Adjusting the maximum zone-centre phonon frequency without LO shift of SiC (wurtzite) by biaxial strain in the (0001) plane

At which biaxial strain in the (0001) plane does SiC (wurtzite) have a maximum zone-centre phonon frequency without LO shift of 823.3 cm⁻¹, within 0.9 cm⁻¹? Calculations with PBE in Quantum ESPRESSO 7.5 provide the answer. Runs exist for -0.75, 0, +0.75 and +1.5 % and for no other settings, so the question has to be answered on this grid.

The first run, at 0 %, gives 817.4 cm⁻¹. The result is too low, but from one point we cannot yet see the direction. A second run at +0.75 % gives 811.1 cm⁻¹.

From a straight line through the two latest points, the target should lie near -0.70 %. The closest setting available, -0.75 %, yields 823.8 cm⁻¹. With this value inside the tolerance, the search is complete after three runs.